We determine the biaxial strain in the (001) plane at which the volume per atom of Ta2VC3 (I4/mmm) reaches 10.81 Å³ within 0.02 Å³, using PBE calculations in CP2K. Calculations are available only at the following settings: -0.75, 0, +0.75 and +1.5 %.

At 0 %, the initial calculation yields 10.55 Å³.
The result so far is too low. Given that stretching a crystal usually gives it more volume, +0.75 % is chosen next and yields 10.68 Å³.
Taking the last two results as linear gives about +1.50 % for the target. The nearest available setting is +1.5 %, with 10.81 Å³.
This agrees with the target within the tolerance. The search ends after three runs.